This search goes through 13 crystals that contain phosphorus looking for a minimum direct gap of 0.87 eV (tolerance 0.09 eV). Each candidate is calculated on its own, using LAK in VASP. Structures come from an earlier relaxation with PBE.

Here is the mean atomic mass for every candidate, known before the search:

```
candidate     structure  mean atomic mass (u)
GaInP2            P-4m2                  61.6
Zn3P2          P4_2/nmc                  51.6
AlGa5P2N4            Cm                  41.1
AlBP2               R3m                  24.9
In5As4P              Cm                  90.5
GaP         zinc blende                  50.3
ScPO4          I4_1/amd                  23.3
In2AsP            P-4m2                  83.9
AlIn3As3P            Pm                  78.4
GaIn3As2P2        P-4m2                  78.2
Ga2InBP4           P3m1                  48.6
Al3As2P            Imm2                  43.6
Al3Ga3AsP5         Pmm2                  43.3
```

For crystals that contain phosphorus, past results show mean atomic mass and minimum direct gap mostly moving in opposite directions: a higher mean atomic mass, a smaller minimum direct gap. That steers the search.

First candidate: AlIn3As3P, with a minimum direct gap of 1.09 eV.

Too high, so we chose In2AsP, with a higher mean atomic mass of 83.9 u. It gives 0.85 eV.

That matches 0.87 eV within the tolerance, so this is our crystal.